**Biaxial strain in the (001) plane as a control parameter for the volume per atom of BaTiO3 (cubic perovskite)**

Calculations at the rigid-ion Morse level with LAMMPS 22 Jul 2025 were used to find the biaxial strain in the (001) plane for which the volume per atom of BaTiO3 (cubic perovskite) equals 12.451 Å³ to within 0.030 Å³. The search is limited to the values -4.5, -3, -1.5 and 0 %, at which calculations can be performed.

A first run at 0 % gave 12.825 Å³. The value obtained so far was too high. Since stretching a crystal usually gives it more volume, the search moved to −3 %, which gave 12.526 Å³. The last step went in the right direction but not far enough, so −4.5 % was tried next. It gave 12.395 Å³. The target of 12.451 Å³ falls between the results obtained with −4.5 % and −3 %, which are neighbouring settings, yet neither result lies within the tolerance. The nearer value, 12.395 Å³, corresponds to −4.5 %. An estimate of approximately −3.9 % is obtained by linear interpolation.